At which biaxial strain in the (001) plane does the density of BaTe2 (I4/mcm) reach 5.83 g/cm³, within 0.01 g/cm³? Calculations with PET-OMAD-S in UPET answer this. Only the values -1, 0, +1 and +2 % can be sampled in the calculations.

At +1 %, the first run gives 5.76 g/cm³. The value is too low at this point. We moved to −1 %, since stretching a crystal usually lowers its density. The new value is 5.88 g/cm³. From a straight line through the last two points, the target lies at about −0.2 %. The run at 0 % gives 5.83 g/cm³. This result lies close enough to the target of 5.83 g/cm³. The search stops after three runs.